This workflow searches for the biaxial strain in the (001) plane that brings the longitudinal speed of sound of C (diamond) to 18.11 km/s (tolerance 0.03 km/s). Each run is a PBEsol calculation in Quantum ESPRESSO 7.5. Calculations can be carried out only at -2.25, -1.5, -0.75 and 0 %, so any answer is restricted to these settings.

At 0 %, the initial run yields 18.03 km/s. With the first run at the limit of the range giving too low a value, the remaining settings all lie on one side of it. Of these, −1.5 % is taken next. The result is 18.37 km/s.

The target lies between the results at −1.5 % and 0 %, so the next run is at −0.75 %, between the two. It gives 18.20 km/s. The search ends without a match. Settings −0.75 % and 0 % are adjacent and bracket 18.11 km/s, yet both results fall outside the tolerance. Of the two, 0 % comes closest with 18.03 km/s, and linear interpolation places the target at roughly −0.35 %.